# Nb3B2 (P4/mbm): finding the share of B replaced by C that gives a wanted volume per atom

We looked for the share of B replaced by C at which the volume per atom of Nb3B2 (P4/mbm) comes to 12.13 Å³, allowing a tolerance of 0.03 Å³. Each run used r2SCAN in the unnamed code. Calculations are available only at the following settings: 0, 25, 50, 75 and 100 %.

Starting from 75 %, the first result is 12.23 Å³. The result lies above the target. To learn which way to move, a second run was made at 100 %, and it gives 12.13 Å³. That meets the target within the tolerance, which ends the search after two runs.